Density of states near the Fermi level across a set of films with (001) faces that contain carbon

We search 12 films with (001) faces that contain carbon for a density of states near the Fermi level of 0.59 states/eV per atom, within 0.02 states/eV per atom, calculating one candidate at a time with PBEsol in VASP 6.6.1.

For each candidate, the mean nearest-neighbour distance from earlier calculations is given in the table.

```
candidate      crystal structure                     film  mean nearest-neighbour distance (Å)
PaC2(001)                      –    9 Å, C at the surface                                 1.68
NbC(001)               rock salt                   13.3 Å                                 2.17
Ti3CN2(001)               I4/mmm                   12.7 Å                                 2.08
ZrC(001)               rock salt                   18.7 Å                                 2.30
Hf3SiCN(001)                   –  14 Å, Si at the surface                                 2.25
ZrHf2C3(001)                Immm                   19.6 Å                                 2.27
HfNb2CN2(001)               Immm                    4.7 Å                                 2.16
Mo2C(001)                   Pbcn                    7.8 Å                                 2.06
VC(001)                        –    8 Å, V at the surface                                 1.98
Hf3C2N(001)                    –   14 Å, C at the surface                                 2.22
TaNb2CN2(001)               Immm                   14.0 Å                                 2.14
TaNbC2(001)                    –   9 Å, Nb at the surface                                 2.13
```

Since earlier results for films with (001) faces that contain carbon mostly pair a larger mean nearest-neighbour distance with a lower density of states near the Fermi level, the candidates are chosen accordingly.

For the first candidate, HfNb2CN2(001), the density of states near the Fermi level comes out as 0.50 states/eV per atom.

This lies below the target. With its smaller mean nearest-neighbour distance of 2.08 Å, Ti3CN2(001) is calculated next and gives 0.36 states/eV per atom.

Ti3CN2(001) does not follow the expected trend: its result moved away from the target. Other factors besides the mean nearest-neighbour distance matter, and further candidates are calculated. Being below the target, this calls for a smaller mean nearest-neighbour distance. VC(001), at 1.98 Å, gives 0.60 states/eV per atom.

The crystal matches the target value 0.59 states/eV per atom within the tolerance, which ends the search.